Target: a density of states near the Fermi level of 0.47 states/eV per atom, within 0.01 states/eV per atom, among 13 crystals of space group Pmm2. Each candidate is calculated with LDA in GPAW, one after the other. The crystal structures were relaxed beforehand with a different method, PBE+D3(BJ). The mean atomic mass of each candidate is already known and is listed below.

```
candidate,mean atomic mass (u)
InB3AsN3,33
Al2GaPN4,26
MgGeI2O2,64
AlBSbN,43
Ga4As2PN,59
HfSnPbC,129
VSnPbC,97
Ga2B2PN3,29
MgPbI2O2,86
AlB3Sb2P2,46
CuSn3O4,60
ZrTiP2Cl2,45
AlAgSeO,57
```

The choice of candidate follows a trend from earlier results for crystals of space group Pmm2: where the mean atomic mass is higher, the density of states near the Fermi level is mostly higher as well. The search starts with AlB3Sb2P2, which gives 0.18 states/eV per atom. The result is too low, so the next candidate has a higher mean atomic mass: VSnPbC, with 97 u. It gives 0.67 states/eV per atom. A straight line through the last two results puts the target at a mean atomic mass of about 76 u. Of the remaining candidates, MgPbI2O2 comes nearest, at 86 u, and gives 0.47 states/eV per atom. This crystal is the one that was looked for, and the search ends after three runs.